### Locating a given electron affinity among films that contain zinc

Out of 10 films that contain zinc, the search looks for one with an electron affinity of 3.593 eV ± 0.020 eV. Each candidate is calculated in turn with PW91 in VASP 6.6.1. Structural relaxation was carried out separately, with PBEsol, before the properties were computed. The table below lists, for each candidate, the band gap obtained in earlier calculations.

| candidate | crystal structure | film | band gap (eV) |
|---|---|---|---|
| TiZnO3(0001) | R-3 | 4.6 Å | 2.74 |
| ZnTe(110) | zinc blende | 6.4 Å | 1.49 |
| ZnCdSe2(11-20) | P3m1 | 4.1 Å | 2.41 |
| ZnCdTe2(110) | I-42d | 11.1 Å | 1.52 |
| ZnO(10-10) | wurtzite | 5.6 Å | 1.33 |
| ZnHgSeS(11-20) | P3m1 | 6.0 Å | 1.62 |
| ZnCdSeS(11-20) | R3m | 8.1 Å | 1.83 |
| Zn2HgTe2Se(11-20) | P3m1 | 8.6 Å | 1.29 |
| MgZnTe2(11-20) | R3m | 6.6 Å | 1.87 |
| HgZnTe2(11-20) | R3m | 8.9 Å | 1.13 |

In earlier results for films that contain zinc, the electron affinity was mostly smaller when the band gap was larger. This tendency is used to select among the candidates.

1. ZnTe(110) is taken first. Its electron affinity comes out as 3.728 eV.
2. To bring the result down, a crystal with a larger band gap is chosen, namely ZnHgSeS(11-20) at 1.62 eV, and it yields 4.177 eV.
3. The result for ZnHgSeS(11-20) moved away from the target, contrary to the rule of thumb. The band gap therefore does not determine the outcome alone. As the result exceeds the target, the next candidate should have a larger band gap. ZnCdSe2(11-20), with 2.41 eV, yields 3.585 eV.

This crystal is the one that was sought, and the search ends here.